**Picking a crystal by its band gap from crystals that contain selenium**

Among 13 crystals that contain selenium, which one has a band gap of 0.6 eV, within 0.1 eV? I find out with HSE06@PBE calculations in GPAW, one crystal at a time. All calculations start from structures relaxed with another method, PBEsol. The following table gives the known mean atomic mass of every candidate.

| candidate | mean atomic mass (u) |
|---|---|
| MgZnSeS (R3m) | 50.2 |
| MgCdSeS (Pmm2) | 61.9 |
| NaLiSe2 (P-6m2) | 47.0 |
| Na5InSe4 (P2_1/m) | 54.6 |
| Hf2SeS3 (Imm2) | 88.7 |
| Ge2PbTe2Se (P3m1) | 114.4 |
| Mg4Ta2Se9 (P-3c1) | 78.0 |
| ZnCdTeSe (R3m) | 96.1 |
| Cd5HgSe3S3 (Cm) | 91.3 |
| CsLiSe2 (P6_3/mmc) | 74.4 |
| Ca4Se3O (Pm-3m) | 51.7 |
| Te4Se5 (P1) | 100.6 |
| Zn6Te5Se (C2) | 92.4 |

In earlier results for crystals that contain selenium, the mean atomic mass and the band gap mostly move in opposite directions: a higher mean atomic mass usually means a smaller band gap. I let this guide the search.

1. I start with Hf2SeS3. The calculation gives 1.1 eV.
2. This is too high, so I take a crystal with a higher mean atomic mass next: Te4Se5, whose mean atomic mass is 100.6 u. It gives 0.6 eV.

It matches the target of 0.6 eV within the tolerance, so this is the crystal I was looking for.